Which of 10 crystals that contain bismuth has a formation energy of -1.363 eV/atom, within 0.060 eV/atom? To find out, the formation energy is calculated with PBEsol in VASP for one candidate at a time. The table that follows lists the volume per atom of each candidate, taken from earlier calculations.

```
candidate	structure	volume per atom (Å³)
InNi3AgBi	P3m1	15.3
BiF3	Pnma	13.3
Bi2Se2O	P4/nmm	23.6
In4Bi3Sb	I4mm	28.8
GaIn2Bi2P	I-4m2	31.3
KBiO2	R-3m	17.2
Au2Bi	P6_3/mmc	21.2
AlSn2BiO6	Fm-3m	12.5
CsBiTe2	R-3m	39.7
NaSn2BiO6	Cmm2	13.4
```

Earlier results for crystals that contain bismuth show that those with a larger volume per atom mostly have a higher formation energy. This trend guides the choice of candidates. We begin with Au2Bi, which gives 0.122 eV/atom. With the last value too high, AlSn2BiO6 is taken next, as its volume per atom (12.5 Å³) is smaller. The calculation yields -1.401 eV/atom. This crystal is the one sought, and the search ends after two runs.